Finding the biaxial strain in the (001) plane that gives BaSrTiPbO6 (Pmm2) a target volume per atom

To find the biaxial strain in the (001) plane that brings the volume per atom of BaSrTiPbO6 (Pmm2) to 14.88 Å³ (within 0.02 Å³), I ran a series of PET-OMat-S calculations with UPET. Only the following settings are available for the runs: 0, +0.8, +1.6 and +2.4 %.

I started at +1.6 %, which gives 15.00 Å³. The value so far is too high. Since stretching a crystal usually gives it more volume, the next setting to try is +0.8 %, and that gives 14.88 Å³. That meets the target within the tolerance, and the search ends here.